What biaxial strain in the (0001) plane puts the density of BaSi2 (CdI2 type) at 4.197 g/cm³? Within 0.010 g/cm³ is good enough. We try settings one by one with r2SCAN in the unnamed plane-wave code. Runs are possible at -4.5, -3, -1.5 and 0 %. That's the full list.

Let's begin at −1.5 %. We get 4.278 g/cm³.

Right now we are too high. Here is the physics: stretching a crystal usually lowers its density. That points to 0 %. The result is 4.191 g/cm³.

Close enough to 4.197 g/cm³. We can stop.